# Finding the biaxial strain in the (001) plane that gives Al2CuRh (P4mm) the wanted in-plane stress

In this exercise, the biaxial strain in the (001) plane is varied until the in-plane stress of Al2CuRh (P4mm) lies within 0.40 GPa of 3.94 GPa. The in-plane stress is calculated with PBE in GPAW. Runs can only be set up at the following settings: -2, -1, +1 and +2 %.

We start at +1 % and obtain 2.01 GPa. So far the result is too low, and it is known that more stretching needs more tensile stress. The search therefore continues with +2 % and obtains 3.96 GPa. That is close enough to 3.94 GPa to lie within the tolerance, so the search stops after two runs. An interpolated setting for exactly 3.94 GPa would be about +1.99 %.